**On the biaxial strain in the (001) plane at which InCuW2O8 (C2/c) attains a set density**

For InCuW2O8 (C2/c), the biaxial strain in the (001) plane is varied until the density equals 8.05 g/cm³ within 0.01 g/cm³. All runs use PBEsol in VASP. Only the settings -1, -0.5, 0, +0.5 and +1 % can be used for runs.

First, 0 % is tried, giving 8.10 g/cm³. The value so far is too high. Since stretching a crystal usually lowers its density, +1 % was run next. It gave 8.00 g/cm³.

The last two runs, joined by a straight line, point to about +0.50 %. At +0.5 %, the nearest available, 8.05 g/cm³ is obtained. At +0.5 % the result, 8.05 g/cm³, meets the target. The search stops here.

All runs described above are listed below in the order in which they were made.

```
strain (%)  density (g/cm³)
0                      8.10
1                      8.00
0.5                    8.05
```